**Adjusting share of Si replaced by Al to reach a target lattice parameter a for Co3NiSi4 (R3)**

Question: at which share of Si replaced by Al does the lattice parameter a of Co3NiSi4 (R3) reach 6.208 Å, within 0.001 Å? Answered with PET-OMAD-S calculations in UPET. Calculations can be done at 0, 6.25, 12.5 and 25 % only.

Starting at 0 %, the result is 6.202 Å. With the first run at one end of the range and its value too low, there is only one direction left to search. 6.25 % comes next and yields 6.204 Å.

Continuing in the same direction to 12.5 % gives 6.208 Å. That lies close enough to the target of 6.208 Å, and the search stops here after three runs.